### Selection of crystals that contain oxygen by effective electron mass

This entry searches 11 crystals that contain oxygen for an effective electron mass of 0.34 mₑ, allowing a deviation of 0.01 mₑ. Each candidate is calculated separately with MS1 in VASP 6.6.1.

The table below gives, for each candidate, the band gap obtained in earlier calculations.

<table>
<tr><th>candidate</th><th>structure</th><th>band gap (eV)</th></tr>
<tr><td>SiGe3N4O2</td><td>P1</td><td>3.8</td></tr>
<tr><td>ZrO2</td><td>P4_2/nmc</td><td>4.6</td></tr>
<tr><td>Ca6SiSnO2</td><td>Fm-3m</td><td>0.3</td></tr>
<tr><td>SrZnO2</td><td>Cmcm</td><td>2.4</td></tr>
<tr><td>GdGa3O6</td><td>C2/m</td><td>2.9</td></tr>
<tr><td>Sr6Si2SO</td><td>C2/m</td><td>1.1</td></tr>
<tr><td>YBiO3</td><td>P3m1</td><td>2.7</td></tr>
<tr><td>BaSrZn2O4</td><td>Amm2</td><td>2.5</td></tr>
<tr><td>Sr3SiO</td><td>Imma</td><td>0.6</td></tr>
<tr><td>Ba3Ga2O6</td><td>I4/mmm</td><td>1.3</td></tr>
<tr><td>ZrPb2O4</td><td>I4/mmm</td><td>2.0</td></tr>
</table>

Among crystals that contain oxygen, a larger band gap has generally gone together with a larger effective electron mass in earlier results, and the search makes use of this.

The first calculation concerns ZrPb2O4, and the result is 0.40 mₑ.

The value lies above the target. The search therefore turns to Ba3Ga2O6, whose band gap of 1.3 eV is smaller, and obtains 0.35 mₑ.

The search thus ends with this crystal, whose value matches the target of 0.34 mₑ within the tolerance.